## Search over pressure for a wanted density of Te (P3_121)

At which pressure would the density of Te (P3_121) come to 6.659 g/cm³, within 0.020 g/cm³? This was determined by r2SCAN+D3(BJ) calculations in VASP 6.6.1. The set of settings at which runs could be made was restricted to 0, 0.5, 1, 1.5 and 2 GPa.

A first calculation was made at 1 GPa. The result was 6.470 g/cm³.

The run left the value too low. As pressure raises the density, the setting was moved to 2 GPa, and the result was 6.673 g/cm³. With the result within the tolerance around the target of 6.659 g/cm³, the search was complete after two runs.